Find which of 11 crystals of space group Pm has a density within 0.100 g/cm³ of 4.877 g/cm³. Each candidate is calculated in turn, using PBEsol in Quantum ESPRESSO. The mean atomic mass, already known for each candidate, is listed below.

```
candidate    mean atomic mass (u)
Ni3WSi3Ge                      65
GaIn3N4                        59
Zr2Ta3NbSn2                   132
Nb3IrSi4                       73
AlIn5SbAs5                     91
Zr4Nb2C3N3                     52
HfGeSn4N8                      60
Ba2SrTi3O9                     43
Ga2InBN4                       40
Y2Al3Ga3N8                     36
Ta2NbVO8                       53
```

Among crystals of space group Pm, a higher mean atomic mass has mostly gone with a higher density in earlier results, and we use this to choose.

First, AlIn5SbAs5: 5.369 g/cm³.

Too high, so Nb3IrSi4 is tried next, with its lower mean atomic mass of 73 u. Result: 8.208 g/cm³.

Against expectation, Nb3IrSi4 moved away from the target. The mean atomic mass is therefore not decisive on its own. The search continues. Since the value exceeds the target, we choose a lower mean atomic mass: Y2Al3Ga3N8 (36 u), which gives 4.814 g/cm³.

This is the crystal we were looking for, so the search ends here.